For Sr2TiSnO6 (I4/m) we set out to find the pressure at which its volume per atom reaches 12.674 Å³, within 0.030 Å³, by calculation with PBE in VASP 6.6.1. The calculations could only be carried out at 0, 2, 4, 6 and 8 GPa, so the answer has to be read from these settings.

We began at 0 GPa and obtained 12.979 Å³.

The value obtained so far was too high, and since pressure lowers the volume per atom, the search moved to 4 GPa, which gave 12.660 Å³.

This lies within the tolerance, so the search ended here after two runs.

Interpolating between the runs, we estimate that exactly 12.674 Å³ would be reached at about 3.82 GPa.